Candidates from crystals that contain tantalum for a required density of states near the Fermi level

Aim: among 11 crystals that contain tantalum, find one with a density of states near the Fermi level of 0.674 states/eV per atom (tolerance 0.020 states/eV per atom). Each candidate is calculated in turn with PW91, using GPAW. The crystal structures used here come from relaxations done with PBE. Known mean atomic mass for all candidates:

```
candidate  structure  mean atomic mass (u)
Ta2Mo           Fmmm                 152.6
Ta2NbP3          P-6                  91.3
TaWO4           Cmmm                  71.5
TaNbS5            Pm                  62.0
TaIr          P4/mmm                 186.6
Ta2NbC3          P-6                  81.8
TiTaRu2       P4/mmm                 107.7
Ta3CN2          Amm2                  97.1
HfTaSiGe        Pmm2                 115.0
TaAg            Cmmm                 144.4
Ba2HfTaO6     P4/mmm                  73.0
```

Earlier results for crystals that contain tantalum show that those with a higher mean atomic mass mostly have a higher density of states near the Fermi level. Used this to choose the next candidate. Started with HfTaSiGe. Its density of states near the Fermi level comes out at 0.468 states/eV per atom. Too low, so next a crystal with a higher mean atomic mass: Ta2Mo (mean atomic mass 152.6 u), which gives 0.918 states/eV per atom. From a linear estimate the target should lie at a mean atomic mass of about 132.2 u. The nearest candidate still untried is TaAg, at 144.4 u, which gives 0.688 states/eV per atom. Match found: this is the crystal that was looked for. Search closed.